Our task concerns CoSi2 (fluorite). We look for the biaxial strain in the (110) plane at which its electron mean free path at 300 K is 9.42 nm, within 0.10 nm. The calculations use PBEsol and run in the unnamed plane-wave code. Only the following settings can be chosen for a run: 0, +1, +2 and +3 %.

We begin at +3 %. The first run gives 8.16 nm.

A result that is too low at the outermost setting leaves only one direction open. The subsequent run therefore used +2 %, for which the value was 9.48 nm.

This result is within the tolerance. No more runs are needed.